# Finding a crystal with a chosen band gap among crystals that contain magnesium

Which of 9 crystals that contain magnesium has a band gap of 1.562 eV, to within 0.100 eV? We calculate the band gap for one candidate at a time, using r2SCAN+rVV10 in VASP 6.6.1. From earlier calculations we have the formation energy for each candidate. These values are shown below.

| candidate | structure | formation energy (eV/atom) |
|---|---|---|
| MgSn5S6 | P4mm | −0.565 |
| MgSn5Se6 | P4mm | −0.433 |
| YMgNO | P4/mmm | −2.411 |
| MgSn5O6 | Pmm2 | −1.625 |
| MgO | rock salt | −3.093 |
| SrMgO2 | P4/mmm | −2.665 |
| MgTiO3 | P4mm | −3.045 |
| MgSnSe2 | P4/mmm | −0.866 |
| Mg2ZnGe3O6 | Pm | −1.744 |

Earlier results for crystals that contain magnesium show that formation energy and band gap mostly move in opposite directions, so that a higher formation energy tends to go with a smaller value of band gap. We use this to guide the choice among the candidates.

1. The first candidate is SrMgO2, and its band gap comes out as 2.527 eV.
2. This is too high, so we turn to a crystal with a higher formation energy: YMgNO, whose formation energy is −2.411 eV/atom. It gives 1.517 eV.

This is the crystal we were looking for, and it took two runs to find it.